### Finding the pressure that gives ScAlN2 (P3m1) a set volume per atom

We calculate the volume per atom of ScAlN2 (P3m1) with PET-MAD-S 1.6+D3(BJ) in UPET at several values of the pressure until it equals 11.9 Å³ within 0.1 Å³. Runs are possible only at 0, 5, 10, 15 and 20 GPa.

First, at 0 GPa, the result is 12.2 Å³. The current value is too high. As pressure lowers the volume per atom, 10 GPa is the setting to try next. It gives 11.0 Å³. Between 0 GPa and 10 GPa the target is crossed. At 5 GPa: 11.9 Å³. The target of 11.9 Å³ is met within the tolerance, and the search stops here.

The table lists every run above in order of execution.

```
pressure (GPa),volume per atom (Å³)
0,12.2
10,11.0
5,11.9
```